# Surface energy of MgAl5 (C2/m) as a function of thickness of a film with (010) faces

The question is this. At what thickness of a film with (010) faces does the surface energy of MgAl5 (C2/m) reach 0.684 J/m², within 0.002 J/m²? We answer it with SevenNet-0 calculations in SevenNet. Bear in mind that the runs are limited to 4.4, 5.8, 7.3 and 8.8 Å.

The first run is at 7.3 Å. It gives 0.681 J/m². That is too low. A second point is needed to see the trend. At 8.8 Å the value is 0.646 J/m². That step went the wrong way. We turn back and try 4.4 Å, on the other side. It gives 0.824 J/m². The runs at 4.4 Å and 7.3 Å lie on either side of the target. A run at 5.8 Å, in between, gives 0.685 J/m². This is within the tolerance, so the search ends.